Which of 13 crystals that contain bromine has an effective hole mass of 1.79 mₑ, within 0.10 mₑ? The effective hole mass is calculated with PBE in SIESTA, one candidate at a time. For every candidate, earlier calculations provide the minimum direct gap, listed below.

| candidate | minimum direct gap (eV) |
|---|---|
| Cu4Br3Cl (Pm-3m) | 1.5 |
| Cs2BrClO6 (Cm) | 3.7 |
| Cs2Pb2Br3Cl3 (P-4m2) | 2.0 |
| Cs3BiSbBr9 (P3m1) | 2.3 |
| Cs3K3Br2O2 (Fmmm) | 0.5 |
| K2CuBr2Cl (P3m1) | 1.5 |
| Mn2BiBr (P-6m2) | 0.4 |
| Ca2BiBr (P-6m2) | 0.3 |
| LiBr (rock salt) | 4.9 |
| Na3ScBr4F2 (I4/mmm) | 3.6 |
| KTlBr2 (P-3m1) | 3.3 |
| Tl3Br2Cl (P-6m2) | 2.2 |
| CaBr2 (rutile) | 4.4 |

The choice is guided by a trend seen earlier for crystals that contain bromine: those with a larger minimum direct gap tend to have a larger effective hole mass.

1. Candidate one is Ca2BiBr, and it gives 0.20 mₑ.
2. Since the value falls short, we turn to KTlBr2, with a larger minimum direct gap of 3.3 eV. The result is 1.07 mₑ.
3. The result is below the target. Moving to a larger minimum direct gap, we try CaBr2 (4.4 eV), which gives 1.74 mₑ.

This crystal meets the target, so the search is done.